Search among crystals of two elements for a target Fermi velocity

This section describes a search among 12 crystals of two elements for a Fermi velocity of 4.0 ×10⁵ m/s, with a tolerance of 0.2 ×10⁵ m/s. Calculations are performed with PW91 in GPAW, one candidate at a time. The geometries are those obtained from an earlier relaxation with r2SCAN.

Known values of the mean atomic mass for the candidates are collected in the table below.

```
candidate   structure  mean atomic mass (u)
MoAs           I4_1md                    85
Zr3Cu      Cu3Au type                    84
MoN         rock salt                    55
YAg              Cmcm                    98
WAs            I4_1md                   129
MoN           WC type                    55
MoGe2          I4/mmm                    80
MgAg             Cmcm                    66
WB               Cmcm                    97
Ta3Cu      Cu3Au type                   152
LiAg             Cmcm                    57
CaAg             Cmcm                    74
```

The choice of candidates is guided by earlier results for crystals of two elements, in which a higher mean atomic mass mostly goes with a lower Fermi velocity. The search starts with MoAs, which gives 3.3 ×10⁵ m/s. This result is below the target, so a crystal with a lower mean atomic mass is taken next: MoGe2, whose mean atomic mass is 80 u. It gives 3.9 ×10⁵ m/s. This is within the tolerance around the target of 4.0 ×10⁵ m/s, so this crystal is the one sought. The search is ended after two runs.